The aim is to find which of 12 films with (10-10) faces has an ionisation energy of 5.563 eV to within 0.060 eV. Candidates are taken one at a time and calculated with LDA in GPAW. All structures used here were first relaxed with PBE.

Earlier calculations provide the band gap of every candidate, as summarized in the following table.

| candidate | crystal structure | film | band gap (eV) |
|---|---|---|---|
| MgTe(10-10) | wurtzite | 8.0 Å | 2.34 |
| SiC(10-10) | wurtzite | 21.4 Å, H-capped | 2.44 |
| GaP(10-10) | wurtzite | 13.4 Å | 1.32 |
| Si(10-10) | R-3 | 8.9 Å, H-capped | 0.74 |
| GaSb(10-10) | wurtzite | 15.2 Å | 0.31 |
| Si5PbC6(10-10) | P31m | 9.6 Å | 1.49 |
| NaS(10-10) | P-62m | 17.7 Å | 0.21 |
| AlInS3(10-10) | R-3 | 7.3 Å | 1.31 |
| MgZnSe2(10-10) | P6_3mc | 10.8 Å | 1.32 |
| ZnO(10-10) | wurtzite | 5.7 Å | 1.28 |
| MgZnO2(10-10) | R-3m | 5.3 Å | 0.92 |
| BN(10-10) | wurtzite | 4.4 Å | 4.47 |

Earlier results suggest a useful rule for films with (10-10) faces: those with a larger band gap mostly have a higher ionisation energy. The search followed this rule.

We start with AlInS3(10-10), which gives 6.555 eV. The result is above the target. We therefore pick NaS(10-10), whose band gap is smaller at 0.21 eV, and obtain 3.952 eV. A linear estimate from the last two results gives a band gap of about 0.89 eV. The closest remaining candidate is MgZnO2(10-10), at 0.92 eV. It gives 5.260 eV. The next candidate is chosen with a straight line through the last two results, which meets the target at a band gap of about 1.08 eV. This is closest to ZnO(10-10) (1.28 eV), which gives 6.277 eV. After four runs, the search ends without a match. The results so far and the rule that guided the search both point to a wanted crystal with a band gap between 0.92 eV and 1.28 eV, but none of the candidates not yet tried falls in that range. The closest result was that of MgZnO2(10-10), at 5.260 eV.